## Screening crystals that contain manganese by formation energy

In this exercise, the formation energy of 15 crystals that contain manganese is calculated one at a time with LDA in the unnamed plane-wave code until one comes within 0.040 eV/atom of -0.314 eV/atom.

Before starting, look at the mean nearest-neighbour distance of the candidates, which earlier calculations provide:

```
candidate           mean nearest-neighbour distance (Å)
MnInNiRh (Pmmm)                                    2.62
MnMoN2 (P6_3/mmc)                                  2.05
MnCoGe (P6_3/mmc)                                  2.35
MnRuGe (P6_3/mmc)                                  2.45
MnAlNiRh (Pmmm)                                    2.50
MnCoNi3Pd3 (P-4m2)                                 2.53
MnAlNiAu (Pmmm)                                    2.61
MnCd2NiO4 (P3m1)                                   1.98
MnCu6O8 (Fm-3m)                                    1.97
MnZnTe2 (R3m)                                      2.61
La4Mn3Co5Ge4 (R3m)                                 2.41
MnFe3 (P-6m2)                                      2.36
MnNiS2 (R-3m)                                      2.34
MnFe3Ge8 (C222)                                    2.46
V2Mn2O7 (C2/m)                                     1.79
```

Among crystals that contain manganese, earlier results show that a larger mean nearest-neighbour distance mostly goes with a higher formation energy. We use this to choose the next candidate.

First, MnFe3Ge8 is calculated, giving -0.163 eV/atom. With the value above the target, La4Mn3Co5Ge4 is chosen for its smaller mean nearest-neighbour distance of 2.41 Å. It yields -0.320 eV/atom. Here the search ends, since this is the crystal we wanted.